# Picking a crystal from crystals of three elements by its effective electron mass

The question is which of 14 crystals of three elements has an effective electron mass of 1.2 mₑ, within 0.1 mₑ. I calculated candidates one at a time using r2SCAN+D3(BJ) in GPAW. I used structures that had already been relaxed with PBE+D3(BJ).

I collected the minimum direct gap of the candidates from earlier calculations in this table:

| candidate | minimum direct gap (eV) |
|---|---|
| Al2PN (P-6m2) | 1.066 |
| CdSn3O4 (P4mm) | 1.393 |
| BiBrO (P4/nmm) | 2.744 |
| MgSnO2 (P4mm) | 2.349 |
| SbPF10 (P-1) | 5.031 |
| Cs3HI2 (P4/mmm) | 3.367 |
| HgPbSe2 (R3m) | 0.847 |
| In2SeS (P-3m1) | 0.967 |
| GaInSe2 (Pm) | 0.855 |
| LiBiBr4 (C2/m) | 2.942 |
| GaIn3Se4 (Pm) | 0.704 |
| CaCdCl4 (C2/m) | 4.428 |
| CdHgBr4 (P-4m2) | 2.160 |
| LiInO2 (P4/nmm) | 1.681 |

The choice follows a trend seen earlier among crystals of three elements, where a larger minimum direct gap mostly goes with a larger effective electron mass. I started with CdHgBr4, which gives 0.3 mₑ. Since the result is below the target, I picked SbPF10, with a larger minimum direct gap of 5.031 eV. Its result is 1.3 mₑ. That is close enough to 1.2 mₑ, so the search ends with this crystal.